**Screening crystals of four elements for a target band gap**

Sought is the one among 11 crystals of four elements whose band gap equals 1.1 eV within 0.2 eV. Each candidate is calculated in turn with HSE06@PBE using GPAW. Geometries come from an earlier relaxation with r2SCAN. Known values of mean atomic mass for all candidates:

```json
[
  {"candidate": "CaSnB2O6", "structure": "R-3", "mean atomic mass (u)": 27.6},
  {"candidate": "AlGa2AsP2", "structure": "P3m1", "mean atomic mass (u)": 50.5},
  {"candidate": "K6NbSbSe8", "structure": "R3", "mean atomic mass (u)": 67.6},
  {"candidate": "Ga2In2AsP3", "structure": "Pm", "mean atomic mass (u)": 67.1},
  {"candidate": "SiGeAs2O", "structure": "P2_1", "mean atomic mass (u)": 53.3},
  {"candidate": "NaLiY2Te4", "structure": "Cm", "mean atomic mass (u)": 89.8},
  {"candidate": "AlGa2InP4", "structure": "Cm", "mean atomic mass (u)": 50.6},
  {"candidate": "Al2Ga4As3P3", "structure": "Pm", "mean atomic mass (u)": 54.2},
  {"candidate": "Ca2LiReO6", "structure": "Fm-3m", "mean atomic mass (u)": 36.9},
  {"candidate": "Ag2GePbTe4", "structure": "Ama2", "mean atomic mass (u)": 125.7},
  {"candidate": "BaZr2PbO6", "structure": "Amm2", "mean atomic mass (u)": 62.3}
]
```

In earlier results for crystals of four elements, those with a higher mean atomic mass were mostly the ones with a smaller band gap. This is used to pick the next candidate.

A first calculation, for CaSnB2O6, yields a band gap of 5.8 eV.

Since the result is too high, the next candidate has a higher mean atomic mass. NaLiY2Te4, with 89.8 u, gives 1.6 eV.

The next candidate, Ag2GePbTe4, has a higher mean atomic mass (125.7 u), as the last result was too high. It gives 1.0 eV.

Since the result falls within the tolerance of the target, this crystal is the answer and the search ends.